We sought the strain along [111] under uniaxial stress at which the minimum direct gap of GaN (zinc blende) reaches 2.74 eV to within 0.01 eV, using G0W0@LDA calculations in ABINIT. Structural relaxation had been performed separately, using PBE, before the properties were calculated. Runs are available at 0, +0.75, +1.5 and +2.25 % and at no other settings.

The first run was performed at 0 % and gave 2.77 eV. An extreme setting was used for the first run, and its value exceeded the target. The remaining candidates therefore all lay to one side of it. Moving to +0.75 % gave 2.70 eV. Although the target of 2.74 eV is bracketed by the results for 0 % and +0.75 %, two neighbouring settings, neither lies within the tolerance, so the search stops without a match. The closest result is 2.77 eV, obtained with 0 %. Interpolating linearly, the target would be reached at roughly +0.32 %.